# Screening films with (001) faces by ionisation energy

The target was an ionisation energy of 6.3 eV, within 0.1 eV, among 9 films with (001) faces. Calculations used WC in SIESTA 5.4.2, one candidate at a time. Structure relaxation had been done earlier with PBE. Earlier calculations had already given the band gap for every candidate. These values are shown in the table.

```
candidate	crystal structure	film	band gap (eV)
SrCuO2(001)	Cmcm	4.0 Å	0.4
CrO2(001)	P4_2/mnm	5.8 Å	0.6
Mg2ZnO3(001)	Immm	9.1 Å	1.5
TiO2(001)	Pnma	18.1 Å	2.4
In2WO6(001)	P4_2/mnm	9.6 Å	1.3
YN(001)	rock salt	7.4 Å	0.2
K2Au2GeSe4(001)	Fddd	11.8 Å	1.5
ZnSnO3(001)	C2/m	22.9 Å	1.5
Na4SnS4(001)	P-42_1c	14.0 Å	2.0
```

For films with (001) faces, earlier results indicated that the ionisation energy was mostly higher when the band gap was larger. Candidates were picked on that basis.

The search began with In2WO6(001), which gave 4.8 eV. Below target, so the search moved to a larger band gap: TiO2(001) (2.4 eV) gave 6.3 eV. The match was found here, after two runs.